A target band gap for Sn4SeS3 (single layer): search over the biaxial strain in its plane

The band gap of Sn4SeS3 (single layer) is to be brought to 0.95 eV, within 0.01 eV. The required biaxial strain in its plane is found by runs with PBEsol, done in Quantum ESPRESSO. Calculations can be carried out at 0, +0.75, +1.5 and +2.25 %, and at no other settings.

The first run is made at 0 %. It gives 0.75 eV.
Too low a value was returned by the first run. That run had been made at an extreme setting. For this reason the remaining candidates all lie on one side, and +0.75 % is taken next. The result is 0.85 eV.
The target is placed at about +1.50 % by a straight line through the last two runs. The run at +1.5 %, the nearest setting, gives 0.95 eV.
The target of 0.95 eV is therefore reached within the tolerance. The search stops here.